The target is a minimum direct gap of 4.13 eV, within 0.10 eV. The candidates are 11 crystals that contain strontium. Each run uses HSE06@PBE in GPAW 26.7.0 on one candidate. The crystal structures had been relaxed with PBE before these calculations. The table below lists the known mean atomic mass of each candidate.

```
candidate	mean atomic mass (u)
Ba2SrZr3O9 (P-3m1)	52.00
BaSrSeO (P4/mmm)	79.98
Sr3PbF8 (Cmmm)	51.84
Sr2SCl2 (Ibam)	55.64
BaSrIn2O5 (Cc)	59.40
SrHCl (P4/nmm)	41.36
Sr3HfF10 (Pmmm)	45.10
SrMgCl4 (R-3m)	42.29
Sr2WMoO8 (I-4)	48.59
RbSrLaTeO6 (F-43m)	53.56
KSrCO3F (P-6m2)	29.39
```

For crystals that contain strontium, earlier results link mean atomic mass and minimum direct gap. A higher value of one mostly comes with a lower value of the other. The choice of candidates follows this.

The first candidate is Sr3HfF10. Its minimum direct gap comes out as 7.69 eV. This result is too high. A crystal with a higher mean atomic mass is therefore next. This is BaSrIn2O5, with a mean atomic mass of 59.40 u. It gives 2.22 eV. A straight line through the last two results puts the target at a mean atomic mass of about 54.41 u. Among the remaining candidates, RbSrLaTeO6 comes nearest, at 53.56 u. It gives 4.88 eV. By a straight line through the last two points, the target lies near a mean atomic mass of 55.21 u. Of the candidates left, Sr2SCl2 is closest, with 55.64 u. It yields 4.17 eV. This is within the tolerance. This crystal is the one sought.